# Finding the biaxial strain in the (001) plane that gives TiWO5 (Amm2) a target density

We search for the biaxial strain in the (001) plane that sets the density of TiWO5 (Amm2) to 5.53 g/cm³ within 0.01 g/cm³. Each run uses PBEsol in VASP. Calculations are available only at 0, +1.2, +2.4 and +3.6 %.

Our first run uses 0 % and returns 5.71 g/cm³. The current result is too high. It is known that stretching a crystal usually lowers its density. This points to +2.4 %, which yields 5.53 g/cm³. The target, 5.53 g/cm³, is thus met within the tolerance. In total the search took two runs.